We look for the biaxial strain in the (100) plane that gives Co2NiPt (Amm2) a maximum atomic spin moment of 1.79 μB, to within 0.01 μB. Each run is a PBEsol calculation in Quantum ESPRESSO. We may pick from -4.5, -3, -1.5 and 0 %. No other setting can be run.

First try: 0 %. This gives 1.89 μB.

The first run used the setting at one end of the range. Its result was too high. Only settings on one side remain, so -1.5 % comes next. It gives 1.85 μB.

The change helped, but the target is not reached yet. Next is -3 %, further along. It gives 1.82 μB.

A straight line through the last two runs reaches the target near -4.5 %. The closest available setting is -4.5 %. It gives 1.80 μB.

That is close enough to 1.79 μB. The search stops after four runs.